## A target band gap among crystals with the cubic perovskite structure

Among 14 crystals with the cubic perovskite structure, we looked for one with a band gap of 1.68 eV, allowing 0.10 eV, and evaluated the candidates one by one with PBE in VASP.

The table below lists the formation energy of each candidate, as known from earlier calculations.

| candidate | formation energy (eV/atom) |
|---|---|
| NaSbO3 | -1.4709 |
| CsSrI3 | -1.7614 |
| RbHgCl3 | -1.1467 |
| KCdF3 | -2.4221 |
| TaPbO3 | -2.0486 |
| MgTiO3 | -2.5239 |
| KMgF3 | -3.2933 |
| RbCdF3 | -2.4418 |
| TaAgO3 | -1.9862 |
| CsHgCl3 | -1.1883 |
| MgAgF3 | -2.4963 |
| CsCdF3 | -2.4506 |
| CaHfO3 | -3.2636 |
| BaSnN3 | 0.6328 |

The choice is guided by earlier results for crystals with the cubic perovskite structure, in which a higher formation energy mostly came with a smaller band gap.

The first candidate is RbHgCl3, whose band gap comes out as 0.00 eV. Too low, so a lower formation energy was needed next. TaAgO3, with a formation energy of -1.9862 eV/atom, yields 1.71 eV. This is within the tolerance, so the crystal sought has been found after two runs.